## Si5GeN8 (Pm): biaxial strain in the (010) plane required for a specified band gap

Calculations with r2SCAN in VASP 6.6.1 are used to find the biaxial strain in the (010) plane at which Si5GeN8 (Pm) has a band gap of 4.306 eV, within 0.020 eV. Only the settings -3, -2, -1 and 0 % are supported for runs.

Starting at 0 %, the run returns 4.673 eV. With the first run at an end of the range and its value too high, only one direction is left to explore. The workflow continues with -2 %: 4.510 eV. The direction was right, the step too small. Continuing to -3 % gives 4.317 eV. The target of 4.306 eV is met within the tolerance after three runs.